# A search of crystals of space group Cm for a given volume per atom

The target is a volume per atom of 17.937 Å³, within 0.600 Å³, among 8 crystals of space group Cm. Calculations with PBE in VASP 6.6.1 were done for one candidate at a time.

For each candidate, the known mean atomic mass is shown in the table below.

| candidate | mean atomic mass (u) |
|---|---|
| TiMoSnTe6 | 114.2 |
| Al2In3BP6 | 49.6 |
| AlGa3Se6 | 71.0 |
| ZrSi3O8 | 25.3 |
| AlGaIn2SbAs3 | 84.1 |
| Ba2SrTi3O9 | 43.3 |
| AlIn5P2N4 | 59.9 |
| CuRh | 83.2 |

Earlier results for crystals of space group Cm show that those with a higher mean atomic mass mostly have a larger volume per atom, and this was used to guide the choice of candidates.

For the first candidate, Ba2SrTi3O9, the volume per atom is 13.010 Å³.

Since the result is too low, I moved to AlIn5P2N4, whose mean atomic mass is higher at 59.9 u, and this gives 17.935 Å³.

This is close enough to 17.937 Å³ to meet the tolerance, so this crystal is the one that was wanted.